A search was made among 11 crystals of space group P-3m1 for a volume per atom of 9.8 Å³, within 0.8 Å³, with each candidate calculated in turn using PBE in VASP.

The table below gives the known mean atomic mass of each candidate.

| candidate | mean atomic mass (u) |
|---|---|
| Be2SbP3 | 38.78 |
| Co2Si3 | 40.42 |
| Ag2Sb3 | 116.20 |
| ZrBr5 | 81.79 |
| Rh2C3 | 48.37 |
| Ni2Cu3 | 61.60 |
| Sc4BP3 | 35.44 |
| In3SbTe2 | 120.24 |
| W2S3 | 92.77 |
| Al3H8 | 8.09 |
| Zn2CdSe3 | 80.01 |

The choice of candidates was guided by earlier results for crystals of space group P-3m1, in which the volume per atom was mostly larger where the mean atomic mass was higher.

The first candidate was Ag2Sb3, whose volume per atom came out as 25.7 Å³.

To lower the result, a candidate with a lower mean atomic mass was selected, namely Co2Si3 (40.42 u). It gave 11.9 Å³.

By a linear estimate from the two latest results, the target corresponds to a mean atomic mass of about 28.89 u. The closest remaining candidate, Sc4BP3 at 35.44 u, yielded 18.1 Å³.

Against the expected tendency, Sc4BP3 gave a value further from the target, so the mean atomic mass could not account for everything. Being too high, the result led to the choice of Al3H8, a crystal with a lower mean atomic mass of 8.09 u, which yielded 9.4 Å³.

With this result the search was complete, as the crystal met the target.